For Al2GaInN4 (P-6m2), which pressure gives a volume per atom of 11.23 Å³? Within 0.02 Å³ is close enough. Calculations with r2SCAN+D3(BJ)-ATM+SOC in the unnamed plane-wave code will tell. We can only run the calculations at 0, 2, 4, 6 and 8 GPa.

Run one, at 0 GPa, returns 11.49 Å³.

The result so far is too high. Physics gives a guide here: pressure lowers the volume per atom. Following it, we choose 2 GPa and obtain 11.36 Å³.

A straight line through the last two runs reaches the target at about 4.0 GPa. The nearest setting available is 4 GPa. It gives 11.24 Å³.

This is within the tolerance, so the search ends.